Out of 12 crystals of space group Pmm2, we want the one with a longitudinal speed of sound of 6.61 km/s, within 0.08 km/s. Calculations use PET-OMat-S in UPET 0.3.1 and treat one candidate at a time.

The table below lists the mean nearest-neighbour distance for each candidate, taken from earlier calculations.

```
candidate    mean nearest-neighbour distance (Å)
HfTiV2Mo8                                   2.74
Al3InSbAsP2                                 2.47
Ti2TaNbSi8                                  2.52
ZrNbSiGe                                    2.68
Ti3Al3Ru2                                   2.62
Ta2NbCrP4                                   2.46
Fe2CoPt                                     2.58
CoMoSiGe                                    2.52
TiTaCN                                      2.20
NbCo2Ni                                     2.46
VWO5                                        1.85
Ni3Cu3Sn2                                   2.59
```

Earlier results for crystals of space group Pmm2 show that those with a larger mean nearest-neighbour distance mostly have a lower longitudinal speed of sound. We use this to decide which candidate to try next.

For Ta2NbCrP4, the first crystal we calculate, the longitudinal speed of sound is 6.15 km/s.

With the value too low, the next choice is TiTaCN, which has a smaller mean nearest-neighbour distance of 2.20 Å and gives 6.57 km/s.

We have found the crystal we were looking for, after two runs.